# The strain normal to the plane of V3B4 (Immm) as the biaxial strain in the (010) plane is varied

Using r2SCAN in VASP, we searched for the biaxial strain in the (010) plane at which V3B4 (Immm) has a strain normal to the plane of 1.12 %, within 0.10 %. Only -2, -1, +1 and +2 % are available as settings for the runs.

At +2 %, the result is −1.06 %.

It is known that a crystal that is stretched in a plane usually gets thinner across it. The result so far was too low, so the next setting was +1 %. This gave −0.55 %.

A straight line through the last two runs points to about −2.3 %. The run at −2 %, the nearest setting, gives 1.18 %.

This meets the target within the tolerance. The search required three runs.